# Tuning the density of La2ZnNiSb4 (P-4m2) through the pressure

Using PBEsol in Quantum ESPRESSO, we search for the pressure at which the density of La2ZnNiSb4 (P-4m2) equals 7.90 g/cm³ to within 0.04 g/cm³. In answering this, we are restricted to the settings at which a run can be made, namely 0, 2, 4 and 8 GPa.

The first run, at 8 GPa, gives 8.39 g/cm³. We know that pressure raises the density. With the current value too high, this points us toward 4 GPa, and the run there gives 8.06 g/cm³. If we draw a straight line through the last two results, it meets the target at roughly 2.1 GPa. We therefore run at 2 GPa, the closest setting available, and obtain 7.88 g/cm³. Since this is within the tolerance of the target, the search ends at this point.